Among 11 crystals of two elements, we look for a minimum optical phonon frequency of 64 cm⁻¹ with a tolerance of 10 cm⁻¹. The minimum optical phonon frequency of each candidate is calculated with AM05 in VASP 6.6.1, one at a time.

From earlier calculations, the volume per atom of every candidate is already known:

| candidate | volume per atom (Å³) |
|---|---|
| Si7Ge (Pmm2) | 20.4 |
| BaS2 (C2/c) | 28.8 |
| Si7Sn (P-43m) | 21.7 |
| CuAu (P4/mmm) | 14.2 |
| Mg2C (antifluorite) | 13.3 |
| GeN2 (Pa-3) | 8.7 |
| TiSe2 (rutile) | 22.0 |
| Al3Co (Cu3Au type) | 13.3 |
| TaNb (P4/mmm) | 18.0 |
| Li2S (antifluorite) | 15.4 |
| ZnS (wurtzite) | 19.4 |

Earlier results for crystals of two elements show that those with a larger volume per atom mostly have a lower minimum optical phonon frequency. This rule guides the choice of the next candidate.

The first candidate is GeN2. Its minimum optical phonon frequency comes out as 217 cm⁻¹. The result is above the target. The next choice is a crystal with a larger volume per atom: Li2S, at 15.4 Å³. It gives 324 cm⁻¹. Against the expected tendency, Li2S moved the result away from the target. The volume per atom alone does not determine the outcome. The search goes on. To lower the result, we choose a larger volume per atom. The candidate BaS2 (28.8 Å³) gives 67 cm⁻¹. This matches the target of 64 cm⁻¹ within the tolerance, so this crystal is the one we are looking for.